Candidates from a set of 11 films that contain arsenic are calculated in turn, with PBE in VASP 6.6.1, until one has an ionisation energy within 0.030 eV of 5.470 eV. The table lists the mean nearest-neighbour distance of each candidate, taken from earlier calculations.

```
candidate             crystal structure   film  mean nearest-neighbour distance (Å)
Al4SbAs3(11-20)                     R3m  6.2 Å                               2.4952
Al2Ga2AsP3(010)                      Cm  5.9 Å                               2.3645
Ga3InAs4(010)                        Cm  8.3 Å                               2.4880
AlIn4As4P(11-20)                    R3m  8.6 Å                               2.5705
Al5As4P(100)                       Imm2  4.0 Å                               2.3767
Al3As2P(010)                       Imm2  6.0 Å                               2.4154
Al2BiAs(11-20)                      R3m  8.6 Å                               2.5492
Al3Ga3Sb3As2P(10-10)               P31m  6.3 Å                               2.4985
Al2In3As2P3(11-20)                  R3m  8.3 Å                               2.4767
Al6As5P(10-10)                     P31m  6.0 Å                               2.4336
Al3Ga2Sb4As(100)                   Imm2  4.3 Å                               2.5888
```

The choice is guided by earlier results for films that contain arsenic. In these, a larger mean nearest-neighbour distance mostly accompanies a lower ionisation energy.

Al3As2P(010) is calculated first and gives an ionisation energy of 5.546 eV. Since the value is too high, the search moves to a larger mean nearest-neighbour distance. Al6As5P(10-10), with 2.4336 Å, gives 5.490 eV. The target was 5.470 eV. This crystal meets it within the tolerance, so the search stops here.